The aim is to find which of 12 crystals that contain silicon has a mean nearest-neighbour distance of 1.943 Å, to within 0.030 Å. The mean nearest-neighbour distance is calculated for one candidate at a time with MACE-MPA-0 in MACE. The search is guided by the mean atomic mass, which is already known for all candidates:

| candidate | structure | mean atomic mass (u) |
|---|---|---|
| Ti2TaSi4Ge2 | C222 | 59.4 |
| Si2Ge3Sn | P3m1 | 65.5 |
| TiNiSiGe | Pm | 51.8 |
| Si2Ge3SnN8 | Pm | 36.1 |
| VWSi4 | F222 | 57.9 |
| ZrIr2MoSi2 | Pmc2_1 | 104.6 |
| MoSiGe | Cmcm | 65.6 |
| Ti2V2PdSi3 | Pm | 48.5 |
| TiSiC2 | P-4m2 | 25.0 |
| ZrHfSi2O8 | Amm2 | 37.8 |
| Ni6PdPtSi8 | Pm | 54.9 |
| NiPdRu2Si2 | P-6m2 | 70.6 |

Previous results show a tendency, within crystals that contain silicon, for a higher mean atomic mass to go with a larger mean nearest-neighbour distance. This informs the order in which candidates are examined. Starting with ZrIr2MoSi2 gives a mean nearest-neighbour distance of 2.485 Å. This is too high, so a crystal with a lower mean atomic mass comes next: Si2Ge3Sn, whose mean atomic mass is 65.5 u. It gives 2.449 Å. With the value above the target, a candidate with a lower mean atomic mass is needed, and TiSiC2 (25.0 u) gives 1.953 Å. This is the crystal that was sought, and the search ends here.